Which biaxial strain in the (0001) plane gives CdCl2 (R-3m) a maximum zone-centre phonon frequency without LO shift of 217.0 cm⁻¹ within 0.4 cm⁻¹? Runs with PBE+D3(BJ) in Quantum ESPRESSO answer this. The available settings are limited to -1, 0, +1 and +2 %.

Run 1 at 0 %: 222.0 cm⁻¹.

Too high, direction unknown from one run. Second run at -1 % gives 224.7 cm⁻¹.

The last two runs, joined by a straight line, put the target near +1.9 %. At +2 %, the closest setting available: 216.7 cm⁻¹.

That matches 217.0 cm⁻¹ within tolerance, and the search stops here, after three runs.

The table lists every run in the order performed.

| strain (%) | max. phonon at Γ, no LO shift (cm⁻¹) |
|---|---|
| 0 | 222.0 |
| -1 | 224.7 |
| 2 | 216.7 |